Among 10 silicon-doped crystals, we seek one with a maximum gap near the Fermi level of 0.74 eV ± 0.10 eV, computing candidates in turn with PBE using VASP 6.6.1.

The distance to the site's neighbours of each candidate is known from earlier calculations, as listed below.

```json
[
  {"candidate": "AlAs", "crystal structure": "zinc blende", "defect": "Si-doped, cell of 32 atoms", "mean distance to neighbours (Å)": 2.442},
  {"candidate": "NaMgBO3", "crystal structure": "C2/c", "defect": "Si-doped, cell of 36 atoms", "mean distance to neighbours (Å)": 1.628},
  {"candidate": "ZnIn2Te4", "crystal structure": "I-4", "defect": "Si-doped, −1.6% biaxial strain in the (001) plane, cell of 35 atoms", "mean distance to neighbours (Å)": 2.603},
  {"candidate": "In2O3", "crystal structure": "R-3c", "defect": "Si-doped, cell of 30 atoms", "mean distance to neighbours (Å)": 1.886},
  {"candidate": "Al2Ga2P3N", "crystal structure": "C2", "defect": "Si-doped, cell of 32 atoms", "mean distance to neighbours (Å)": 2.376},
  {"candidate": "AlGa2As3", "crystal structure": "P3m1", "defect": "Si-doped, cell of 24 atoms", "mean distance to neighbours (Å)": 2.438},
  {"candidate": "AlCuO2", "crystal structure": "P6_3/mmc", "defect": "Si-doped, cell of 32 atoms", "mean distance to neighbours (Å)": 1.836},
  {"candidate": "LuBO3", "crystal structure": "R-3c", "defect": "Si-doped, cell of 30 atoms", "mean distance to neighbours (Å)": 1.648},
  {"candidate": "GaN", "crystal structure": "zinc blende", "defect": "Si-doped, cell of 32 atoms", "mean distance to neighbours (Å)": 1.797},
  {"candidate": "Al2GaN3", "crystal structure": "Cm", "defect": "Si-doped, cell of 24 atoms", "mean distance to neighbours (Å)": 1.798}
]
```

Earlier results show that silicon-doped crystals with a larger distance to the site's neighbours mostly have a smaller maximum gap near the Fermi level. The selection follows this trend.

The first candidate, Si-doped Al2Ga2P3N, gives 0.21 eV. Too low. A smaller distance to the site's neighbours is needed, so Si-doped In2O3 (distance to the site's neighbours 1.886 Å) is calculated, giving 0.80 eV. This crystal is the one sought, and the search ends.